We sought the crystal among 16 crystals of four elements whose effective electron mass is 0.85 mₑ, within 0.09 mₑ. The effective electron mass was calculated for one candidate at a time with PBEsol in VASP 6.6.1. The table below lists the band gap of each candidate, taken from earlier calculations.

| candidate | band gap (eV) |
|---|---|
| SrCaZnN2 (Cmcm) | 0.8 |
| Mg5TeSe2S2 (R3m) | 1.2 |
| YGa2InN4 (R3m) | 0.9 |
| ScV2GaO8 (P-1) | 1.9 |
| LaTaSn2O6 (C2/m) | 1.5 |
| Li3TaNb2O9 (Cmmm) | 1.8 |
| LiSiBS4 (I-4) | 2.9 |
| ZnGa2SiAs4 (I-42m) | 0.8 |
| Mg3Zn3TeSe5 (P31m) | 1.6 |
| MgZrB2O6 (R-3) | 4.3 |
| ScGa3Cu4O8 (P-3m1) | 1.0 |
| Mg4HgSe2S3 (R3m) | 0.8 |
| Sr3Zr2HfO9 (P4/mmm) | 3.4 |
| Si2GeSnO8 (Immm) | 2.4 |
| Mg6CdHgF16 (C2/m) | 3.3 |
| Mg3Zn4HgS8 (R3m) | 1.8 |

The search is guided by a trend seen in earlier results for crystals of four elements. In these, a larger band gap is mostly accompanied by a larger effective electron mass.

For the first candidate, YGa2InN4, the effective electron mass came out as 0.26 mₑ. To raise the result, the next candidate needed a larger band gap. Li3TaNb2O9, with 1.8 eV, gave 0.40 mₑ. Since the value was below the target, we chose a crystal with a larger band gap. The choice was Si2GeSnO8, at 2.4 eV, which gave 0.30 mₑ. For Si2GeSnO8, the result went in the wrong direction. The band gap alone therefore does not settle the outcome. With the result below the target, we turned to Mg6CdHgF16, whose band gap of 3.3 eV is larger. It yielded 0.90 mₑ. It is therefore the crystal that was looked for. The search required four runs.